Screening crystals of two elements by cohesive energy

For 14 crystals of two elements, r2SCAN calculations in VASP determine the cohesive energy one crystal at a time until one matches 3.466 eV/atom within 0.200 eV/atom. All structures use geometries that r2SCAN+rVV10 relaxed beforehand.

We already know the mean atomic mass of every candidate, as the following table shows.

```
candidate    structure  mean atomic mass (u)
PbS               Cmcm                 119.6
BN            P6_3/mmc                  12.4
PbO             P4/nmm                 111.6
MgS               Cmcm                  28.2
ZnS               Cmcm                  48.7
BN         zinc blende                  12.4
CO2               Pbcn                  14.7
CO2             rutile                  14.7
BN            wurtzite                  12.4
SrO             P4/nmm                  51.8
MoSe2              R3m                  84.6
BN                Fmm2                  12.4
PbS             P4/nmm                 119.6
CdS               Cmcm                  72.2
```

Earlier results for crystals of two elements show that those with a higher mean atomic mass mostly have a lower cohesive energy. This guides the choice among the candidates. The search begins with BN (P6_3/mmc), which gives 6.844 eV/atom. To bring the value down, the next candidate is PbS (Cmcm), with a higher mean atomic mass of 119.6 u. It gives 3.521 eV/atom. The result falls within the tolerance of the target, so this crystal is the one sought, found after two runs.